For ScInO3 (R3c), the pressure is to be found at which the band gap equals 4.82 eV within 0.02 eV. Runs are made with HSE06 in VASP. The calculations were performed on structures previously relaxed at the PBEsol level. Only the settings 0, 3, 6, 9 and 12 GPa can be used for runs.

The search is begun at 0 GPa, where 4.42 eV is found. At the outermost setting used in the first run, the value came out too low, which leaves only the settings on one side. Of these, 3 GPa is taken next and gives 4.53 eV. From a straight line through the two latest points, the target is expected at about 10.9 GPa. A run at 12 GPa, the nearest possible setting, gives 4.81 eV. With this result inside the tolerance, the search is complete after three runs.

In the table below, each run is given in the order in which it was performed.

```
pressure (GPa)  band gap (eV)
0                        4.42
3                        4.53
12                       4.81
```